Calculations with r2SCAN+rVV10 in the unnamed plane-wave code are used to find the pressure at which BaHfTi2O7 (Imma) has a lattice parameter a of 6.8009 Å, within 0.0080 Å. Runs are restricted to 0, 4, 8, 12 and 16 GPa.

The search is started at 16 GPa, where 6.7237 Å is obtained. Because pressure usually shortens the lattice parameters, and the value so far is too low, the search was moved to 12 GPa. A value of 6.7594 Å was found. A straight-line estimate through the last two points gives about 7.4 GPa. The nearest available setting is 8 GPa, and it yields 6.7968 Å. With this, 6.8009 Å is reached within the tolerance, and no further setting is tried.